At which share of Si replaced by Ge does the lattice parameter a of WSi2 (I4/mmm) reach 3.3158 Å, within 0.0050 Å? This is answered by calculations with HSE06 in the unnamed code. Only the settings 0, 25, 50, 75 and 100 % can be computed.

We begin at 75 %, which yields 3.2881 Å.

With the value below the target and no trend yet known, the next run is at 100 %. It yields 3.3152 Å. The result lies within the tolerance of the target value, and the search stops after two runs.